Among 9 crystals of space group P6_3/mmc, we look for a density of 6.163 g/cm³, within 0.200 g/cm³. Calculations with rSCAN in GPAW 26.7.0 handle one candidate at a time. For every candidate, the mean atomic mass is already known:

```
candidate  mean atomic mass (u)
Al                           27
TaGe                        127
SrPdAs                       90
SrPtAs                      119
Ge                           73
Si                           28
TlSe                        142
V2GeC                        47
ScN                          29
```

Among crystals of space group P6_3/mmc, a higher mean atomic mass usually goes with a higher density. The search uses this as a guide.

The first calculation is for SrPtAs. It yields 8.320 g/cm³.

This is above the target. A candidate with a lower mean atomic mass should help, and Ge has one, at 73 u. Its result is 5.280 g/cm³.

A linear estimate from the last two results points to a mean atomic mass near 86 u. The closest remaining candidate is SrPdAs, with 90 u. Its result is 6.258 g/cm³.

That makes this crystal the answer. It took three runs to find it.